Among 11 crystals of space group P-3m1, the aim is a longitudinal speed of sound of 6.795 km/s within 0.200 km/s. Candidates are calculated one after another with PET-MAD-S 1.6 in UPET.

From earlier calculations, the volume per atom of every candidate is already known, as listed below.

```
candidate  volume per atom (Å³)
NbMoN2                   10.420
Hf2VN3                   10.680
Hf2MoN3                  11.139
KTlI2                    44.283
WMo2N3                    9.989
Mg2CdBi2                 28.614
HfMoN2                   11.077
Mg6Te5Se                 25.321
Mg2CdAg3                 18.191
SiSn                     26.969
Ti6CN5                    9.666
```

Among crystals of space group P-3m1, a larger volume per atom has mostly gone with a lower longitudinal speed of sound in earlier results, and the search uses this as a guide. First comes Mg6Te5Se, whose longitudinal speed of sound comes out as 4.411 km/s. Since the result is too low, the next candidate has a smaller volume per atom. Hf2MoN3, with 11.139 Å³, gives 5.504 km/s. With the value below the target, Ti6CN5 is tried next for its smaller volume per atom of 9.666 Å³. The result is 9.383 km/s. Too high. Moving to a larger volume per atom, the next choice is HfMoN2 (11.077 Å³), which yields 6.405 km/s. This is too low, so a crystal with a smaller volume per atom comes next: WMo2N3, whose volume per atom is 9.989 Å³. It gives 6.852 km/s. The target of 6.795 km/s is met within the tolerance by this crystal, and no further candidates are needed.